## Finding the biaxial strain in the (100) plane at which MoO3 (Pnma) reaches a chosen band gap

This section shows how the biaxial strain in the (100) plane needed for a band gap of 1.872 eV in MoO3 (Pnma) can be found by calculation. We accept a deviation of 0.020 eV and use rev-vdW-DF2 in VASP. The calculations can be carried out only at the following settings: -0.8, 0, +0.8 and +1.6 %.

At 0 %, the calculated value is 1.752 eV.

This is too low. Since a single run does not tell us in which direction to go, we make a second run at +0.8 %, which gives 1.866 eV. The value agrees with the target of 1.872 eV within the tolerance, which concludes the search after two runs.